The electron affinity of Si (diamond) as a function of thickness of a hydrogen-capped film with (311) faces: work so far

We want to find the thickness of a hydrogen-capped film with (311) faces at which the electron affinity of Si (diamond) comes to 4.06 eV, to within 0.02 eV, using LDA calculations in GPAW 26.7.0. We did not relax the structures with the same method. They had been relaxed with HSE06 before these calculations. The available settings are 6.6, 9.8, 13.1 and 16.4 Å, and any answer must come from this list.

The search begins at 9.8 Å, with a result of 3.88 eV.
The value is below the target. With only one point we cannot yet see the direction, so the next run was at 16.4 Å, giving 4.07 eV.
This lies close enough to the target value of 4.06 eV, so no further runs are needed.